## Biaxial strain in the (001) plane required for a target volume per atom in ScGa2InO6 (Cm)

The question here is at which biaxial strain in the (001) plane the volume per atom of ScGa2InO6 (Cm) reaches 12.46 Å³, within 0.02 Å³. Calculations with SevenNet-0+D3(BJ) in SevenNet 0.13.0 are used to answer it. Runs are possible at -1, 0, +1 and +2 % and at no other setting.

We start at 0 %, which gives 12.18 Å³.

With the result too low, the choice of the next setting follows from the fact that stretching a crystal usually gives it more volume. Running +2 % gives 12.47 Å³. With this result inside the tolerance, the search for 12.46 Å³ is complete after two runs.